## Target density for Ga2SeS (P6_3mc): search over biaxial strain in the (0001) plane

Using GPAW 26.7.0 with r2SCAN+D3(BJ), we vary the biaxial strain in the (0001) plane for Ga2SeS (P6_3mc) until its density comes to 4.62 g/cm³, within 0.01 g/cm³. We can run the calculation at -1.5, -1, -0.5 and 0 %, but not at any other setting.

The search begins at 0 %, which gives 4.51 g/cm³. The value so far is too low. Since stretching a crystal usually lowers its density, the next run moves to −0.5 %. It gives 4.54 g/cm³. A straight line through the last two runs reaches the target at about −1.83 %. The nearest available setting is −1.5 %, which gives 4.61 g/cm³. With this, the target is met and the search is complete.